At which pressure does CaO (rock salt) have a Poisson's ratio of 0.2488? A deviation of up to 0.0020 is accepted. The search uses LDA calculations run in VASP. The set of accessible settings is limited to 0, 4, 8, 12 and 16 GPa.

A first run at 0 GPa gives 0.2225. Run 1 used the outermost setting. The value was below the target. Settings past this end do not exist. The search therefore continues inward with 4 GPa. This run gives 0.2365. Drawing a straight line through the last two runs puts the target at about 7.5 GPa. The run is made at 8 GPa, as close as possible. It gives 0.2488. The condition is fulfilled. No further runs are needed.